Target: density of W3MoTe6S2 (Pm) equal to 8.82 g/cm³, within 0.01 g/cm³. The biaxial strain in the (001) plane needed is found from PBE+D3(BJ) calculations in VASP 6.6.1. Calculations can be carried out at -1, 0, +1 and +2 % and at no other settings.

The search begins at 0 %, which gives 8.88 g/cm³. The value so far is too high. Since stretching a crystal usually lowers its density, the next setting was taken on the side this indicates: +1 %, which gave 8.82 g/cm³. This is within the tolerance, and the search ends.